Sifting through crystals of space group P3m1 in pursuit of a given volume per atom

We look for a crystal with a volume per atom of 28.75 Å³, within 0.70 Å³, among 14 crystals of space group P3m1, calculating one candidate after another with r2SCAN in VASP. For every candidate, the mean atomic mass is known in advance:

| candidate | mean atomic mass (u) |
|---|---|
| Cd5Hg3SeS7 | 92 |
| InNiCu | 79 |
| Ta2Cu3Ag | 110 |
| AlGa7Sb4As4 | 81 |
| Ge5SnTeSe5 | 84 |
| Mg3Zn2CdTe6 | 90 |
| Sc2AlInN4 | 36 |
| Zr2WMo3N6 | 62 |
| W3Mo5N8 | 71 |
| In2Au2Bi | 167 |
| MgZn2SeS2 | 50 |
| WSiN2 | 60 |
| Hg2PCl | 117 |
| TaW5CN5 | 99 |

Looking at earlier results for crystals of space group P3m1, a higher mean atomic mass generally comes with a larger volume per atom. This trend, limited to crystals of space group P3m1, shapes the search.

1. The search opens with MgZn2SeS2, and the result is 21.60 Å³.
2. The result falls short, pointing to a crystal with a higher mean atomic mass. We take InNiCu, at 79 u, and obtain 14.18 Å³.
3. The result for InNiCu moved away from the target, against the rule of thumb, so the mean atomic mass is not all that counts. The search goes on. Since the value is below the target, a crystal with a higher mean atomic mass comes next. Hg2PCl, whose mean atomic mass is 117 u, yields 28.82 Å³.

This crystal is the one the search set out to find.